The task is to pick out, from 13 films with (11-20) faces, a crystal whose ionisation energy is 5.78 eV within 0.07 eV. Each candidate is calculated in turn with r2SCAN, using the unnamed code. The table below lists the band gap for each candidate, taken from earlier calculations.

```
candidate         crystal structure             film  band gap (eV)
GaIn2As3(11-20)                P3m1            8.5 Å            1.3
Be3CdSeS3(11-20)                R3m            5.4 Å            2.3
AlGaAsN(11-20)                 P3m1            3.6 Å            2.7
ZnInAsTe(11-20)                 R3m            6.4 Å            1.1
GeSn3(11-20)                   P3m1  9.1 Å, H-capped            1.0
Zn5Te3S2(11-20)                 R3m            4.1 Å            3.1
MgZn4S5(11-20)                  R3m            7.8 Å            3.2
GaAlN2(11-20)                   R3m            4.7 Å            1.8
Sr2ScBiO6(11-20)                R-3           11.6 Å            1.6
KBrO3(11-20)                    R3m           17.8 Å            4.4
CaClF(11-20)               P6_3/mmc            9.8 Å            5.7
K2PtC2(11-20)                 P-3m1           12.7 Å            0.4
MgSe(11-20)                wurtzite            6.3 Å            3.4
```

For films with (11-20) faces, earlier results suggest that the band gap and the ionisation energy mostly rise together: a larger band gap tends to mean a higher ionisation energy. I chose the candidates with this in mind.

1. Starting with Zn5Te3S2(11-20), the result was 5.90 eV.
2. That is too high, so the next candidate has a smaller band gap: AlGaAsN(11-20), with 2.7 eV. It gave 5.75 eV.

That matches the target of 5.78 eV within the tolerance, so this is the crystal I was looking for. It took two runs to find it.